Finding the strain along [001] under uniaxial stress that gives TiNiSi2 (P4/mmm) a target mean nearest-neighbour distance

Which strain along [001] under uniaxial stress gives TiNiSi2 (P4/mmm) a mean nearest-neighbour distance of 2.575 Å, within 0.001 Å? We address this with MACE-MPA-0 calculations in MACE. Calculations are available only at 0, +1, +2 and +3 %.

The initial setting is +1 %. It yields 2.568 Å. The result to date is too low. The next step follows from the fact that stretching a crystal usually moves its atoms apart. Setting +3 % gives 2.581 Å. Fitting a straight line to the last two points gives roughly +2.1 %. The nearest setting we can use is +2 %. It returns 2.575 Å. The target, 2.575 Å, is thus met within the tolerance. In total the search took three runs.